**Finding the biaxial strain in the (010) plane that gives WMo (Ama2) the wanted mean nearest-neighbour distance**

Here the target is a mean nearest-neighbour distance of 2.587 Å for WMo (Ama2), within 0.001 Å, and the quantity we vary is the biaxial strain in the (010) plane. Calculations are done with PBEsol in GPAW 26.7.0. Keep in mind that calculations are available only at 0, +1.2, +2.4 and +3.6 %, so the answer has to be one of these settings.

Starting at 0 %, we find 2.579 Å. So far the result is too low. Recall that stretching a crystal usually moves its atoms apart. Following that, we try +1.2 % next and obtain 2.583 Å. The linear estimate through the last two runs is about +2.4 %. At +2.4 %, the nearest setting available, the result is 2.585 Å. Fitting a straight line to the last two results suggests +3.6 %. Rounding to the nearest available setting, we run +3.6 % and get 2.587 Å. This meets the target of 2.587 Å within the tolerance, so no further runs are needed.